Which of 13 crystals that contain scandium had a Young's modulus of 326.0 GPa, within 10.0 GPa? We calculated one candidate after another with PET-OMAD-S in UPET. The formation energy of each candidate was known from earlier calculations:

```
candidate	formation energy (eV/atom)
ScTaC2 (Fd-3m)	-0.76
YScGaAu (P-43m)	-0.72
Y2Sc4AlN7 (C2/m)	-1.81
ScGaIn2N4 (R-3m)	-0.44
YScN2 (C2/m)	-1.93
Sc2Sb2Te5Se (Cm)	-0.69
ScInN2 (C2)	-0.92
YSc2AlN4 (Cmme)	-1.66
ScAlGaIn3N6 (Cm)	-0.59
YScAl2N4 (P2/m)	-1.52
ScInN2 (R3m)	-0.87
Sc6AlInN8 (P-42m)	-1.45
Sc4GaN5 (I4/mmm)	-1.68
```

Among crystals that contain scandium, earlier results had shown that the Young's modulus was mostly lower where the formation energy was higher. We used this to pick candidates.

The first candidate was ScGaIn2N4, with a Young's modulus of 244.4 GPa. This was too low, so the next candidate had a lower formation energy: ScInN2 (R3m), at -0.87 eV/atom. It gave 121.9 GPa. The result for ScInN2 (R3m) moved away from the target, against the rule of thumb, so the formation energy was not all that counted. The search went on. To bring the value up, we picked Y2Sc4AlN7, with a lower formation energy of -1.81 eV/atom, and obtained 323.5 GPa. With this result the crystal was identified, and the search was complete.